We want to find the strain along [001] under uniaxial stress at which the volume per atom of Y2ZrO5 (Pnma) reaches 14.945 Å³, within 0.010 Å³. To answer this, we run calculations with MACE-MPA-0 in MACE 0.3.16. Only the settings 0, +1, +2 and +3 % are open to us for calculations.

We start at 0 % and obtain 14.812 Å³. So far the result is too low. We know that stretching a crystal usually gives it more volume. This points to +1 %, which yields 14.873 Å³. From a linear estimate based on the last two runs, we expect the target near +2.2 %. We run at +2 %, the closest available setting, and obtain 14.939 Å³. This lies within the tolerance of the target, so the search ends after three runs.